## Choice of biaxial strain in the (0001) plane for a target density of ZrHf2CN (R3m)

We search for the biaxial strain in the (0001) plane that brings the density of ZrHf2CN (R3m) to 11.21 g/cm³, within 0.01 g/cm³, using PBEsol calculations in VASP. The available settings are limited to -1.5, -1, -0.5 and 0 %.

A first run at 0 % gives 10.97 g/cm³.

As the value is too low and stretching a crystal usually lowers its density, the next run uses -1 %. The result is 11.12 g/cm³.

The last two runs, joined by a straight line, point to about -1.60 %. The nearest setting, -1.5 %, gives 11.20 g/cm³.

The run at -1.5 % gives 11.20 g/cm³ and meets the target of 11.21 g/cm³, after three runs.